This search looks among 12 crystals of space group C2 that contain oxygen for one with a band gap of 4.0 eV, within 0.2 eV. Candidates are calculated one by one with PBEsol in Quantum ESPRESSO. The table below shows the formation energy for each candidate. The values come from earlier calculations.

```
candidate    formation energy (eV/atom)
LiVP3HO10                       -2.1445
LiTaP3HO10                      -2.0279
NaLiMn3O6                       -1.8044
Zr2HfO6                         -3.2001
LiNbP3HO10                      -2.0493
Na2TaNbO6                       -2.5897
LaYNb2O8                        -3.2426
ZrSi3O8                         -2.9379
Mg3ZnGe4O12                     -2.0703
In2Au2S3O3                      -0.5408
Li4C2SO5                        -1.6978
LiAl4Cu3O8                      -2.1154
```

We choose candidates using a trend in earlier results for crystals of space group C2 that contain oxygen. In these, the band gap is mostly smaller when the formation energy is higher. The first candidate is ZrSi3O8. Its band gap comes out at 5.3 eV. Too high. A crystal with a higher formation energy is next. Na2TaNbO6 has -2.5897 eV/atom and gives 3.9 eV. The result is close enough to the target of 4.0 eV. This crystal is the answer, found after two runs.